### Selecting a crystal from crystals of three elements by its longitudinal speed of sound

I search 11 crystals of three elements for a longitudinal speed of sound of 13.542 km/s, within 0.200 km/s, calculating each candidate in turn with GFN1-xTB in tblite 0.8.0.

The mean atomic mass of all candidates is known beforehand. It is given in the following table.

| candidate | mean atomic mass (u) |
|---|---|
| In3AsP2 (P6_3mc) | 80 |
| Al2InP3 (I-4m2) | 44 |
| Ag3AuCl4 (P-43m) | 83 |
| AlIn3P4 (P-4m2) | 62 |
| B4PN3 (Amm2) | 15 |
| Si6GeSn5 (Cm) | 70 |
| GaB3P4 (P-43m) | 28 |
| Si4GeC5 (I-4m2) | 25 |
| Al3AsP2 (P-4m2) | 36 |
| TiSi3C4 (Amm2) | 23 |
| In3AsP2 (Cm) | 80 |

Earlier results for crystals of three elements show that those with a higher mean atomic mass mostly have a smaller value of longitudinal speed of sound. I use this to choose the next candidate.

The search begins with Si6GeSn5. Its longitudinal speed of sound is 4.897 km/s. Too low, so I move to a lower mean atomic mass and pick B4PN3 (15 u). The result is 13.572 km/s. That matches the target of 13.542 km/s within the tolerance, and I stop after two runs.